Calculations with r2SCAN in VASP are used to find which of 14 films with (10-10) faces reaches a work function of 2.561 eV, within 0.060 eV. We go through the candidates one by one. Earlier calculations provide a useful starting point. The table lists the mean nearest-neighbour distance of every candidate.

| candidate | crystal structure | film | mean nearest-neighbour distance (Å) |
|---|---|---|---|
| RhPb(10-10) | P6/mmm | 18.0 Å | 2.7496 |
| Mg2Pb(10-10) | CdI2 type | 14.7 Å | 3.0860 |
| PdIr5(10-10) | P-3m1 | 9.4 Å | 2.6460 |
| ZrV2N3(10-10) | P-3m1 | 5.2 Å | 1.9029 |
| Hf(10-10) | hcp | 21.9 Å | 3.1078 |
| TaCo2(10-10) | P6_3/mmc | 12.2 Å | 2.4370 |
| Al5Mo(10-10) | P6_322 | 8.5 Å | 2.6587 |
| MgZn2(10-10) | P6_3/mmc | 8.9 Å | 2.6857 |
| ZrAl2(10-10) | P6_3/mmc | 9.1 Å | 2.7402 |
| ZnGeN2(10-10) | R-3m | 4.3 Å | 1.9288 |
| ZrVN2(10-10) | R-3m | 3.6 Å | 1.9873 |
| Sr(10-10) | hcp | 14.5 Å | 4.2228 |
| HfTi2CN2(10-10) | P-3m1 | 5.4 Å | 1.9662 |
| InAgO2(10-10) | R-3m | 3.8 Å | 2.0574 |

A trend from earlier results guides the choice. Among films with (10-10) faces, those whose mean nearest-neighbour distance is larger mostly have a work function that is smaller. We begin with TaCo2(10-10). Its work function comes out as 4.311 eV. That is too high, so next we pick a crystal with a larger mean nearest-neighbour distance: Sr(10-10), at 4.2228 Å. It gives 2.552 eV. That value is near enough to the target, and we stop here with this crystal.